## Finding the right share of Pd replaced by Rh for a chosen transverse speed of sound in Pd8Mo (I4/mmm)

We look for the share of Pd replaced by Rh that gives Pd8Mo (I4/mmm) a transverse speed of sound of 2.9 km/s, within 0.1 km/s. Each run is a MACE-MPA-0 calculation in MACE 0.3.16. Runs were possible at a fixed set of settings only. These were 12.5, 62.5, 87.5 and 100 %.

At 100 %, the calculation gives 3.5 km/s.

With 62.5 %, the value is 3.0 km/s. This setting comes next because the first run, at one end of the range, gave a value that was too high. Only one side was left to try. That is within the tolerance, and the search ends.